To find the biaxial strain in its plane at which the effective electron mass of GeSb2Te2Se2 (single layer) comes to 0.126 mₑ (within 0.002 mₑ), I ran RPBE calculations in GPAW 26.7.0. All calculations start from structures already relaxed with PBEsol. Settings other than -1.5, 0, +0.75 and +1.5 % could not be run, so only those values are covered.

I began at 0 % and got 0.136 mₑ. Since the value is too high and a single point gives no direction, I tried -1.5 % next, which gives 0.337 mₑ. That step went the wrong way, so the next run is at +0.75 %, on the other side. It gives 0.130 mₑ. Since the change was in the right direction but too small, +1.5 % comes next, with 0.125 mₑ. With that, the target is met within tolerance and no further runs are needed.